## Adjusting the band gap of Mg3B2S6 (Pnnm) by varying the share of B replaced by Al

The aim of this experiment is to find the share of B replaced by Al at which Mg3B2S6 (Pnnm) has a band gap of 5.0 eV, with a tolerance of 0.1 eV. The runs use PBE0 in VASP 6.6.1. Structural relaxation was not part of these runs. It had been done before, with PBE. Calculations are available only at the following settings: 0, 25, 50, 75 and 100 %.

The first run, at 25 %, gives 3.9 eV. The value lies below the target, and a single point does not tell the direction, so we try 0 % next and obtain 3.6 eV. After a step in the wrong direction, the search reverses, and the next run at 75 % returns 4.6 eV. Since the last step fell short, the search continues in the same direction to 100 %, which gives 5.3 eV. Settings 75 % and 100 % are adjacent, and their results enclose the target of 5.0 eV. Both miss it by more than the tolerance. The best available choice is 100 %, which gives 5.3 eV. A straight line between the two points crosses the target near 89 %.